Here is the search for an elastic constant C11 of 72 GPa, within 8 GPa, among 9 crystals of space group P4/mmm. The elastic constant C11 was calculated for one candidate at a time, with MACE-MPA-0 in MACE. From earlier calculations, the mean nearest-neighbour distance of each candidate is as follows:

```
candidate   mean nearest-neighbour distance (Å)
La2Ti2SeO5                                 2.21
Al5CuWMo                                   2.63
ZrHfSiGe                                   2.70
In3Ni                                      2.86
MoTeO6                                     1.92
MnFe2Co2Ni                                 2.47
La2ScTiO6                                  2.15
KLaRu2Se6                                  2.64
Cu2AgIr                                    2.64
```

Past results for crystals of space group P4/mmm show the mean nearest-neighbour distance and elastic constant C11 moving in opposite directions for the most part, with a larger mean nearest-neighbour distance generally meaning a lower elastic constant C11. That shaped the order of the search. La2Ti2SeO5 was calculated first and gave an elastic constant C11 of 266 GPa. That is too high, so the next candidate had a larger mean nearest-neighbour distance: ZrHfSiGe, at 2.70 Å. It gave 186 GPa. Too high, so I moved to a crystal with a larger mean nearest-neighbour distance, namely In3Ni (2.86 Å), which gave 75 GPa. This crystal fits the target, so no further candidates needed checking.